# Band gap of InP (zinc blende) as a function of uniaxial strain along z

The aim is to establish the uniaxial strain along z for which the band gap of InP (zinc blende) lies within 0.01 eV of 0.43 eV. To this end, runs at several settings were made with PBEsol in the unnamed code. Calculations can be performed only at the following settings: -3, -2.5, -2, -1.5, -1, -0.5, 0, +0.5, +1, +1.5, +2, +2.5 and +3 %.

At -3 %, the starting point, the result is 0.64 eV.
The search began at a setting at the edge of the range, where the value proved too high. This leaves settings on a single side, of which -1 % comes next. Its result is 0.59 eV.
The previous step was in the correct direction but insufficient. Continuing to -0.5 % gives 0.58 eV.
The last step went in the right direction but not far enough. The next run, at 0 %, gives 0.57 eV.
Although the change moved toward the target, it fell short, so the search proceeds further, to +1 %. The result there is 0.50 eV.
A straight line through the last two runs reaches the target at about +2.00 %. The nearest available setting is +2 %, which gives 0.43 eV.
This result agrees with the target of 0.43 eV within the tolerance, and the search ends after six runs.